Looking through crystals of space group Fmm2 that contain germanium for a crystal of the right Young's modulus

Among 8 crystals of space group Fmm2 that contain germanium, the goal is a Young's modulus of 376.11 GPa, within 10.00 GPa. Candidates are calculated individually with PET-OMAD-S using UPET. The table below lists the volume per atom of each candidate, as known from earlier calculations.

| candidate | volume per atom (Å³) |
|---|---|
| Si2Ge2Sn3Pb | 28.20 |
| Ge3Sn | 27.13 |
| SiGe2Sn2Pb3 | 31.78 |
| Si2Ge4SnPb | 25.36 |
| Si2GeSn | 25.25 |
| Si3Ge | 21.76 |
| W3Si5Ge | 13.63 |
| Si3Ge2Sn2Pb | 26.17 |

In crystals of space group Fmm2 that contain germanium, the volume per atom and Young's modulus have tended to move in opposite directions in earlier results: a larger volume per atom mostly means a lower Young's modulus. That guides the search.

Starting with Si3Ge2Sn2Pb, the calculated Young's modulus is 68.67 GPa. That falls short, so the next candidate is W3Si5Ge, with a smaller volume per atom of 13.63 Å³. Its result is 390.41 GPa. That is too high, so the next candidate should have a larger volume per atom: Si3Ge, with 21.76 Å³. It gives 87.03 GPa. To sum up the three runs: the results and the search rule point to a volume per atom somewhere between 13.63 Å³ and 21.76 Å³ for the crystal we want. Looking through the candidates not yet tried, none has a volume per atom in that interval. The best result so far remains 390.41 GPa, for W3Si5Ge.